This search covers 15 crystals of space group P-6m2 and targets a density of 4.981 g/cm³ within 0.400 g/cm³. The density is calculated for each candidate in turn, with MACE-MPA-0 in MACE. For all candidates, the mean atomic mass is known in advance:

```
candidate,mean atomic mass (u)
Co3Pt2Re3,140.7
Li2NbAgO4,34.8
Zr5HfN6,59.9
ZrW4C5,88.7
NiAgRu6,96.6
K3In3Bi2,110.0
Co5Pd3,76.7
LuSc2AlO6,38.8
NiPtRu6,107.5
Y2MgTe4,101.8
MnFe7,55.7
RuMoCN,55.8
LiScS2,29.0
NbCrN2,43.2
MnCoSeS,56.2
```

Among crystals of space group P-6m2, a higher mean atomic mass has mostly gone with a higher density in earlier results. We use this to pick candidates.

We start with ZrW4C5, which gives 13.673 g/cm³. To bring the value down, the search moves to a lower mean atomic mass and takes LiScS2 (29.0 u), which gives 2.276 g/cm³. A linear estimate from the last two points suggests a mean atomic mass near 43.2 u. Of those left, NbCrN2, at 43.2 u, comes closest and yields 7.289 g/cm³. A straight line through the last two results puts the target at a mean atomic mass of about 36.7 u. The closest remaining candidate is Li2NbAgO4 (34.8 u), which gives 4.359 g/cm³. By a linear estimate the target lies at a mean atomic mass of about 36.6 u. LuSc2AlO6 (38.8 u) is the nearest candidate left and gives 5.296 g/cm³. This crystal fits the search, and no further candidates need to be checked.